## Picking one of the crystals that contain chlorine by its band gap

Which of 13 crystals that contain chlorine reaches a band gap of 2.2 eV, within 0.2 eV? We compute candidates one by one using PBE+D3(BJ) in the unnamed code.

The formation energies of the candidates come from earlier calculations and are listed below.

| candidate | structure | formation energy (eV/atom) |
|---|---|---|
| Mg2ZnCdCl8 | P-1 | -1.60 |
| TiCl4 | C2/c | -1.68 |
| AlAuCl4 | R-3m | -0.56 |
| Sb2AsI2Cl | Pmc2_1 | -0.42 |
| Zn6P3BrCl2 | P31m | -0.42 |
| Zr2Cd2P3Cl3 | C2/m | -0.80 |
| HfCl4 | C2/c | -1.95 |
| AlCl3 | C2/m | -1.66 |
| BiSb2I2Cl | Pmc2_1 | -0.38 |
| ReMoP2Cl2 | P-6m2 | 0.17 |
| ZrCl4 | C2/c | -1.94 |
| Bi2SCl2O | P-4m2 | -0.89 |
| SnCl4 | C2/c | -1.04 |

Among crystals that contain chlorine, a higher formation energy mostly goes with a smaller band gap, according to earlier results. The search uses this to pick candidates. Starting candidate Zn6P3BrCl2. Result: 0.0 eV. We need a higher value and turn to SnCl4, with a lower formation energy of -1.04 eV/atom. It returns 2.2 eV. This is the crystal we want, and the search ends.